In this example we ask which of 15 crystals that contain scandium has an elastic constant C11 of 320.7 GPa, within 10.0 GPa. The elastic constant C11 is calculated for one candidate at a time, using PET-OMat-S in UPET. The following table gives the mean nearest-neighbour distance for every candidate. These values were obtained in earlier calculations.

```
candidate   structure  mean nearest-neighbour distance (Å)
Sc4AlGa3N8       P3m1                                 2.01
ScAg        CsCl type                                 2.98
ScHfFe4         F-43m                                 2.60
ScNbSn4          I422                                 2.96
Sc2InBi3        P-6m2                                 3.04
ScNi2RuO6          R3                                 1.99
ScZnSi          P-6m2                                 2.56
ScInN2          P-6m2                                 2.17
Sc2Al2Sn       P4/mbm                                 2.74
ScTaFeCo         P4mm                                 2.64
YScN2          P4/mmm                                 2.36
ScAl5N6            R3                                 1.92
ScAl2GaN4      P4/mmm                                 2.05
ScCrInC         P-6m2                                 2.34
ScHfMn4         F-43m                                 2.60
```

Earlier results for crystals that contain scandium show that those with a larger mean nearest-neighbour distance mostly have a lower elastic constant C11. We use this trend to guide our choice.

1. To begin with, we calculate Sc2Al2Sn and find an elastic constant C11 of 97.6 GPa.
2. This is too low, so we next choose a crystal with a smaller mean nearest-neighbour distance: ScAl5N6, whose mean nearest-neighbour distance is 1.92 Å. It gives 325.5 GPa.

This crystal meets the target within the tolerance, which concludes the search.